Among 10 films that contain oxygen, we want one with an ionisation energy of 5.347 eV, give or take 0.200 eV. The calculations use optB88-vdW in CP2K and treat one candidate per run. All structures were first relaxed with PBE and then used as they were.

Earlier calculations give the band gap of each candidate, listed in the table below.

| candidate | crystal structure | film | band gap (eV) |
|---|---|---|---|
| TiWO4(001) | P2_1/c | 9.9 Å | 0.2 |
| Cu3AuSO(11-20) | R3m | 13.1 Å | 0.9 |
| ZrHfO4(100) | I-4m2 | 6.0 Å | 3.7 |
| SiGeO4(001) | P2_1 | 14.3 Å | 2.6 |
| In2Ge2O7(110) | C2/m | 16.0 Å | 1.4 |
| Na6PbO5(100) | I4mm | 11.7 Å | 0.2 |
| TiGe2O6(001) | C2 | 5.9 Å | 2.8 |
| BaSrO2(110) | P4/mmm | 5.4 Å | 1.6 |
| Ta2O5(010) | Cmmm | 19.7 Å | 1.0 |
| GeO2(001) | – | 9 Å, O at the surface | 0.5 |

The search is guided by a trend seen in earlier results for films that contain oxygen. Those with a larger band gap mostly also have a higher ionisation energy.

For the first candidate, SiGeO4(001), the calculation gives 8.274 eV. Too high, so we choose a smaller band gap. The next candidate is GeO2(001) (0.5 eV), which gives 7.280 eV. The result is above the target. We move to a crystal with a smaller band gap, TiWO4(001) at 0.2 eV, and obtain 5.284 eV. That settles it after three runs: this crystal is the one we were looking for.